**Setting the biaxial strain in the (001) plane to obtain a given density for GeSnBi4Te8 (C2/m)**

Calculations with PBE in GPAW locate the biaxial strain in the (001) plane at which the density of GeSnBi4Te8 (C2/m) comes to 7.52 g/cm³, accepting a deviation of 0.01 g/cm³. We compute this quantity only at -2.25, -1.5, -0.75 and 0 %.

Starting at 0 %, we obtain a value of 7.42 g/cm³. Because stretching a crystal usually lowers its density and the present value is too low, we choose -0.75 % as the next setting. It gives 7.48 g/cm³. The straight line through the two most recent points crosses the target at roughly -1.25 %. Running at -1.5 %, as close as the settings allow, gives 7.52 g/cm³. This run satisfies the tolerance and completes the search.